Al5GaN6 (P3m1): setting birefringence by strain along [0001] under uniaxial stress

Al5GaN6 (P3m1): the strain along [0001] under uniaxial stress that gives a birefringence of 0.0425 within 0.0009 is sought. Each run uses PBEsol in VASP. The available settings are -1.2, 0, +1.2 and +2.4 %, and no others can be run.

At 0 % the result is 0.0473. Too high, and the direction is not yet known. Second run at +1.2 %: 0.0538. The last two runs put the target at about -0.9 % on a straight line. The closest setting, -1.2 %, gives 0.0429. This is within tolerance of the target, so the search ends.

Runs so far, in the order they were carried out:

```
strain (%),"birefringence, extraordinary less ordinary index"
0,0.0473
1.2,0.0538
-1.2,0.0429
```